## Screening crystals of space group P2_13 for a chosen volume per atom

Among 12 crystals of space group P2_13, we look for one whose volume per atom equals 14.09 Å³ to within 0.20 Å³. The volume per atom is calculated with PBEsol in ABINIT 10.8.3, one candidate after another. To steer the search we use the mean atomic mass, which is already known for every candidate, as shown in the table below.

| candidate | mean atomic mass (u) |
|---|---|
| AlAg | 67.4 |
| NbGe | 82.8 |
| VGe | 61.8 |
| AlPt | 111.0 |
| CoSi | 43.5 |
| RuSi | 64.6 |
| TaGe | 126.8 |
| IrSi | 110.2 |
| MoGe | 84.3 |
| AlPd | 66.7 |
| PtAsN | 94.7 |
| GaHO2 | 25.7 |

Our choice is guided by earlier results for crystals of space group P2_13, in which a higher mean atomic mass mostly went along with a larger volume per atom. The first candidate is CoSi, and the calculation gives a volume per atom of 10.57 Å³. To raise the result, a candidate with a higher mean atomic mass is selected: NbGe (82.8 u), giving 16.59 Å³. A straight line through the last two results puts the target at a mean atomic mass of about 66.5 u. Of the crystals left, AlPd comes nearest, with 66.7 u, and it gives 14.26 Å³. With this result inside the tolerance, we have found the crystal we were looking for.